## Target effective hole mass in crystals of three elements: a candidate search

Among 16 crystals of three elements, one with an effective hole mass of 0.95 mₑ (within 0.04 mₑ) is sought. Candidates are calculated one after the other with r2SCAN in VASP. For each candidate, band gap is already known from earlier calculations and is listed here:

| candidate | structure | band gap (eV) |
|---|---|---|
| AlGaO3 | R32 | 4.9 |
| MgPb3S4 | R-3m | 0.6 |
| Sr2SiO4 | I4/mmm | 4.7 |
| Ba3In2O6 | I4/mmm | 1.3 |
| Y2CdSe4 | spinel | 1.1 |
| Hf3Ge3N8 | C2 | 2.2 |
| ZnSnAs2 | I-42d | 0.3 |
| Ga3InP4 | P-4m2 | 1.7 |
| Be4TeSe3 | P-43m | 2.5 |
| ZrSiC2 | Pm | 0.5 |
| ZnCd2Se3 | I-4m2 | 1.2 |
| Si4SnC5 | Imm2 | 1.2 |
| Na3AsSe3 | R3c | 2.0 |
| Cd5Te4Se | Imm2 | 1.0 |
| Ca2AsF | P-3m1 | 0.4 |
| Ca3SeS2 | P-6m2 | 2.3 |

For crystals of three elements, earlier results show that a larger band gap mostly goes with a larger effective hole mass. This was used to guide the choice.

For ZrSiC2, taken as the first candidate, 0.56 mₑ is obtained.

As the result is below the target, Na3AsSe3 was chosen next for its larger band gap (2.0 eV). This gives 1.27 mₑ.

The linear estimate based on the last two points gives a band gap of about 1.3 eV. Among the candidates not yet calculated, Ba3In2O6 is closest at 1.3 eV. It gives 0.92 mₑ.

The search therefore stops here, since this is the crystal that was sought.